**Tuning the ionisation energy of HfS2 (CdI2 type) by number of layers**

I want to know at what number of layers the ionisation energy of HfS2 (CdI2 type) comes to 6.475 eV, within 0.008 eV, and I determine this from MS2 calculations run in GPAW. Structural relaxation was done separately, with PBE+D3(BJ), before the calculations reported here. I can run the calculation at 1, 2, 3 and 5 layers and at no other setting.

A first calculation at 2 layers yields 6.608 eV. The value is above the target. With only one point I cannot tell which way to move, so I ran a second calculation at 5 layers, which gives 6.474 eV. That is within tolerance, so I stopped there.